The search covers 12 crystals of three elements, with the goal of a formation energy of -1.990 eV/atom to within 0.070 eV/atom. Candidates are calculated one by one with r2SCAN as implemented in the unnamed code. The table below lists the volume per atom of each candidate, taken from earlier calculations.

```
candidate          volume per atom (Å³)
GaInS2 (P4/mmm)                  20.222
Ti3PO2 (P-3m1)                   11.478
Mg3ZnS4 (P-43m)                  21.888
Y4InN5 (R-3m)                    14.228
LiInO2 (I4_1/amd)                10.895
In6SbP5 (P3m1)                   27.227
CoIr3Si4 (Pm)                    13.442
PtPb3P2 (P1)                     25.598
TlGeI3 (Cmcm)                    37.256
GaInS3 (R32)                     20.212
ScCuTe2 (I-42d)                  30.384
LaOF (R-3m)                      15.948
```

Earlier results for crystals of three elements indicate that the volume per atom and the formation energy mostly rise together. Candidates with a larger volume per atom are therefore expected to have a higher formation energy.

1. The search begins with In6SbP5, and the calculation gives -0.313 eV/atom.
2. Because the last result is too high, the search moves to a crystal with a smaller volume per atom, namely Y4InN5 (14.228 Å³). The result is -1.569 eV/atom.
3. This is too high, so the next candidate should have a smaller volume per atom: LiInO2, with 10.895 Å³. It gives -1.950 eV/atom.

This crystal meets the target of -1.990 eV/atom within the tolerance, and the search ends after three runs.